A change in volume per atom of 0.443 %, within 0.100 %, is wanted from one of 11 manganese-doped crystals. Calculations with rev-vdW-DF2 in VASP 6.6.1 test the candidates one after another. We already know the distances to the site's neighbours from earlier calculations. They are:

```
candidate    crystal structure                      defect  mean distance to neighbours (Å)
TiTaTe4                  P-3m1  Mn-doped, cell of 24 atoms                             2.70
CrAlCl2O2                 Pmm2  Mn-doped, cell of 24 atoms                             2.02
Ga2In2Se3S                P3m1  Mn-doped, cell of 32 atoms                             2.43
TiCl3                 P6_3/mcm  Mn-doped, cell of 24 atoms                             2.49
Ti2TaMoSe8                Pmm2  Mn-doped, cell of 24 atoms                             2.50
InSe                  P6_3/mmc  Mn-doped, cell of 32 atoms                             2.53
FeClO                     P2/c  Mn-doped, cell of 36 atoms                             1.88
GeSb4Te7                 P-3m1  Mn-doped, cell of 36 atoms                             2.87
GeSb2Te2Se2                R3m  Mn-doped, cell of 28 atoms                             2.72
TaCrS4                   P-6m2  Mn-doped, cell of 24 atoms                             2.31
LiHO                    P4/nmm  Mn-doped, cell of 48 atoms                             2.15
```

Earlier results on manganese-doped crystals show distance to the site's neighbours and change in volume per atom moving in opposite directions in most cases. So a larger distance to the site's neighbours points to a smaller change in volume per atom.

The first candidate is Mn-doped Ga2In2Se3S. Its change in volume per atom comes out as -1.409 %.

The result falls short of the target, so a smaller distance to the site's neighbours is needed. Mn-doped CrAlCl2O2 has 2.02 Å and gives 0.394 %.

That matches the target of 0.443 %. The search ends here.